### A crystal with a set transverse speed of sound among crystals of space group Cm

Which of 14 crystals of space group Cm has a transverse speed of sound of 3.37 km/s, within 0.10 km/s? The transverse speed of sound is calculated for one candidate at a time, with PET-MAD-S 1.6 in UPET.

The volume per atom of each candidate is known from earlier calculations. The table below lists them.

```
candidate     volume per atom (Å³)
Al5Ga3As4N4                  16.65
Ge4Sn4Te7Se                  30.45
In5As2P3                     26.76
Si11Pb                       21.54
Ga3In3Sb2As4                 27.61
Zn4HgSe2S3                   22.01
Al2In4SbP5                   25.23
Zr4Si7Ge                     16.96
Zn3HgTe2Se2                  27.22
Ti2RuWO8                     12.13
Cs3KSe6                      37.44
TaNbO3                       11.49
Ag10P2S8ICl3                 22.11
SiGe2Sn3                     28.28
```

Earlier results for crystals of space group Cm show a trend. Those with a larger volume per atom mostly have a lower transverse speed of sound. This guides the choice of the next candidate. First: Ge4Sn4Te7Se. Result: 1.66 km/s. Too low. So the next pick has a smaller volume per atom. Al5Ga3As4N4, with 16.65 Å³, gives 2.90 km/s. The result is below the target. Ti2RuWO8 has a smaller volume per atom (12.13 Å³) and is tried next. It gives 3.33 km/s. This is the crystal the search was for. The search ends.